This search covers 16 crystals that contain phosphorus. The target density is 2.886 g/cm³, with a tolerance of 0.090 g/cm³. One candidate at a time is calculated with r2SCAN, using VASP.

Before the search, the mean atomic mass is known for all candidates. Here are the values.

```
candidate   structure  mean atomic mass (u)
Ga3SbAs2P2         Cm                    68
AlGaIn3P5         R3m                    60
Al2InP3          P3m1                    44
Ca2PI            R-3m                    60
Na3MnPCO7      P2_1/m                    21
CaLaPO           R-3m                    56
Si5GeP8            Pm                    33
GaIn3P4          P3m1                    67
Al4AsP3            Pm                    34
ZnSiAsP            Cc                    50
Al5As2P3          R3m                    38
Al5Sb2P3           Cm                    47
CaHfPd4P4        C2/m                    77
AlIn7AsP7          Pm                    70
P3N5             Imm2                    20
MgZn3P2S       P4/mmm                    45
```

We use a rule from earlier results for crystals that contain phosphorus. In these crystals, the density mostly rises with the mean atomic mass. So a higher mean atomic mass points to a higher density.

We start with MgZn3P2S. The calculation gives 4.011 g/cm³.

This is above the target. A lower mean atomic mass should help. Si5GeP8 has a mean atomic mass of 33 u, and its result is 2.675 g/cm³.

A linear estimate suggests a mean atomic mass of about 35 u. No remaining candidate is closer to this than Al4AsP3, at 34 u. The calculation gives 2.719 g/cm³.

The result is too low. The search moves to a higher mean atomic mass. The next candidate is Al5As2P3, at 38 u. It yields 2.930 g/cm³.

This is within the tolerance of the target. This crystal is the one we were looking for.